Candidates: 9 crystals of space group Cm. Target formation energy -0.629 eV/atom ± 0.070 eV/atom. One calculation per candidate, r2SCAN, GPAW.

Volume per atom for each candidate, from earlier calculations:

```
candidate   volume per atom (Å³)
Al6Ga2As7P                22.629
Pb2TeS                    31.679
ScAl3N4                   11.352
Si5GeSnC3                 14.950
Al5AsP4                   21.036
Si3GeSn2                  24.855
HfTaC2                    11.753
Nb2AsP                    16.761
Al2SiGeO7                 10.503
```

For crystals of space group Cm, earlier results give a trend: where the volume per atom is larger, the formation energy is mostly higher. The choice of candidates follows this. Began with Nb2AsP, which gives -0.957 eV/atom. Below target, so larger volume per atom next: Al5AsP4, volume per atom 21.036 Å³, gives -0.728 eV/atom. Estimate by straight line: volume per atom ≈ 22.884 Å³. Next Al6Ga2As7P (22.629 Å³): -0.597 eV/atom. This crystal fits. No further candidates checked.